The aim is to find, among 9 crystals of space group P4/m, one with a bulk modulus of 150.0 GPa to within 2.0 GPa. Each candidate was calculated in turn with PET-MAD-S 1.6 in UPET 0.3.1. Earlier calculations give the volume per atom of each candidate:

| candidate | volume per atom (Å³) |
|---|---|
| Li2HfWO6 | 11.51 |
| LaYB4C4 | 11.01 |
| LuYB4C4 | 10.03 |
| MgTi11Si8 | 15.37 |
| Li2WPbO6 | 12.00 |
| Li2WGeO6 | 10.06 |
| Li2TiWO6 | 10.58 |
| Li2WSiO6 | 9.45 |
| Na2CuSbI6 | 36.57 |

Among earlier results for crystals of space group P4/m, those with a larger volume per atom mostly have a lower bulk modulus, which guides the choice here.

The search starts with Li2WPbO6, giving 134.7 GPa.

Since the value falls short, we chose Li2WSiO6, with a smaller volume per atom of 9.45 Å³, and obtained 181.4 GPa.

A straight line through the last two results puts the target at a volume per atom of about 11.16 Å³. Of those left, LaYB4C4 comes nearest (11.01 Å³), and it gives 152.8 GPa.

That is too high, so next is a crystal with a larger volume per atom: Li2HfWO6, at 11.51 Å³. It gives 150.4 GPa.

This is the crystal sought, so the search ends here.